Target: a mean nearest-neighbour distance of 2.4956 Å for TaVMoSi6 (P2), within 0.0010 Å. To get there, the pressure is changed and each run is calculated in the chgnet package with CHGNet 0.3.0. Runs can be done only at 0, 1.5, 3 and 6 GPa.

Starting at 0 GPa, the calculation gives 2.5181 Å. So far the value is too high. Known from physics: pressure usually brings the atoms closer together. Next run uses 1.5 GPa and gives 2.5110 Å. The last two runs, joined by a straight line, put the target near 4.8 GPa. Next is 6 GPa, the nearest available, with 2.4954 Å. Target reached, and the search ends after three runs.